**Tuning the maximum atomic spin moment of Ti2MnFe (P4/mmm) by changing the biaxial strain in the (001) plane**

For Ti2MnFe (P4/mmm), we looked for the biaxial strain in the (001) plane at which the maximum atomic spin moment was 0.42 μB, give or take 0.01 μB. We ran LDA (VWN) in FLEUR at one setting after another. The structures used here came from an earlier relaxation with PBE. We could only run calculations at 0, +0.75, +1.5 and +2.25 %, so we limited the search to these settings.

As a starting point we chose 0 %. The result was 0.33 μB. We had started at one end of the range, and the result there was already too low. Because no setting lay further out on that side, the search could only continue in the other direction. The next run used +1.5 % and returned 0.45 μB. Since the target fell between the values at 0 % and +1.5 %, the next run was at +0.75 %, in between. The result was 0.40 μB. The results for +0.75 % and +1.5 % lay on either side of the target of 0.42 μB, but each was outside the tolerance. Because +0.75 % and +1.5 % were adjacent settings, the search stopped here. The nearest result came from +0.75 %, at 0.40 μB. Interpolating linearly, we found that the target would be met at about +1.05 %.